The aim is a c-axis phonon-limited resistivity at 300 K of 8.11 μΩ cm for MoC (WC type), within 0.09 μΩ cm. The pressure required is searched for with r2SCAN in the unnamed code. Calculations are available for 0, 5, 10, 15 and 20 GPa only.

A first run at 5 GPa gives 9.44 μΩ cm. With the value too high and only one run available, the direction is unknown. A second run is therefore made at 15 GPa, giving 8.34 μΩ cm. The change was in the right direction but too small. A run further on, at 20 GPa, gives 7.89 μΩ cm. No available setting gives a value within the tolerance. The target of 8.11 μΩ cm lies between the results for 15 GPa and 20 GPa, which are neighbours. Of these, 20 GPa is closer, at 7.89 μΩ cm, and a linear estimate places the target at about 17.6 GPa.